Task: find the pressure at which ZrTe2 (CdI2 type) has a density of 7.354 g/cm³ ± 0.040 g/cm³, using PBE+D3(BJ) in VASP 6.6.1. The available settings are 0, 2, 4 and 6 GPa, and no others.

Starting point: 6 GPa, giving 7.618 g/cm³.

The value so far is too high. Since pressure raises the density, the next setting is 2 GPa, which gives 7.098 g/cm³.

From a straight line through the last two points, the target lies at about 4.0 GPa. At 4 GPa, the nearest available setting, the run gives 7.375 g/cm³.

That meets the target 7.354 g/cm³ within the tolerance. Search complete after three runs.